# Reaching a chosen volume per atom in BN (P6_3/mmc) by adjusting the share of N replaced by P

For BN (P6_3/mmc), the share of N replaced by P giving a volume per atom of 11.1 Å³ within 0.4 Å³ is sought through r2SCAN+rVV10 calculations in the unnamed code. We considered exclusively the values 0, 33.3, 66.7, 83.3 and 100 %.

At 83.3 %, the initial calculation yields 16.1 Å³. Above target after one run, the search continues at 66.7 %, with a result of 13.6 Å³. Still short of the target after a step in the right direction, the search continues at 0 %, yielding 8.8 Å³. From a straight line through the two latest results, the target lies near 32 %. We use 33.3 %, the closest setting, and obtain 11.2 Å³. The result agrees with the target of 11.1 Å³ within the tolerance, and the search is complete.